**Finding the biaxial strain in the (0001) plane that gives LaLuAl2O6 (R32) a chosen mean nearest-neighbour distance**

Here is our question. At which biaxial strain in the (0001) plane does the mean nearest-neighbour distance of LaLuAl2O6 (R32) reach 1.9711 Å, within 0.0030 Å? We answer it with PBE calculations in VASP. Keep in mind that only a few settings are available. They are -2.4, -1.2, 0, +1.2 and +2.4 %.

We begin at +2.4 %. The first run gives 2.0259 Å. The current value is too high. Here the physics helps, since stretching a crystal usually moves its atoms apart. The next setting is therefore +1.2 %. It gives 2.0111 Å. Let us use a straight line through the last two results. It suggests about −2.0 %. The closest setting we can run is −2.4 %. The result there is 1.9691 Å. This is within the tolerance. So the search stops here.